Which of 10 crystals that contain lithium has a transverse speed of sound of 3.17 km/s, to within 0.08 km/s? Calculations with WC in SIESTA, one candidate at a time, answer this.

Below, each candidate is listed with its known mean atomic mass.

| candidate | mean atomic mass (u) |
|---|---|
| LiPd (CsCl type) | 56.7 |
| Li8Se3S (Pm-3m) | 27.0 |
| BaLi2O2 (I4_1/amd) | 36.6 |
| Li2Pt (P6/mmm) | 69.7 |
| LiBeAs (P4/nmm) | 30.3 |
| Li2Ag (P6/mmm) | 40.6 |
| LiBeP (P4/nmm) | 15.6 |
| Li2PbO2 (C2/c) | 50.6 |
| LiYS2 (R-3m) | 40.0 |
| Li8SeS3 (Pm-3m) | 19.2 |

For crystals that contain lithium, previous results suggest that the transverse speed of sound is usually lower when the mean atomic mass is higher. This steers the search.

1. The search begins with Li2Ag, giving 2.04 km/s.
2. This is below the target, so we move to a crystal with a lower mean atomic mass, namely Li8SeS3 (19.2 u), which gives 3.87 km/s.
3. From a straight line through the last two results, the mean atomic mass we want is about 27.4 u. The nearest remaining candidate is Li8Se3S (27.0 u), giving 3.20 km/s.

That matches the target of 3.17 km/s, and the search stops after three runs.